It was to be determined at which strain along [010] under uniaxial stress the density of WP2 (C2/m) comes to 9.45 g/cm³ within 0.01 g/cm³. Calculations were performed with GPAW at the PBEsol level. No runs can be carried out except at -1.6, -0.8, 0, +0.8 and +1.6 %.

A first calculation was made at 0 %, yielding 9.41 g/cm³. A value that is too low has been obtained up to this point. Since stretching a crystal usually lowers its density, the setting -1.6 % is selected next, and the result is 9.50 g/cm³. The last two results, joined by a straight line, place the target at about -0.71 %. At -0.8 %, the nearest setting available, 9.45 g/cm³ was obtained. The tolerance is met, and the search is concluded with three runs in total.

A record of the runs, in the order in which they were made, is given below.

```
strain (%)  density (g/cm³)
0                      9.41
-1.6                   9.50
-0.8                   9.45
```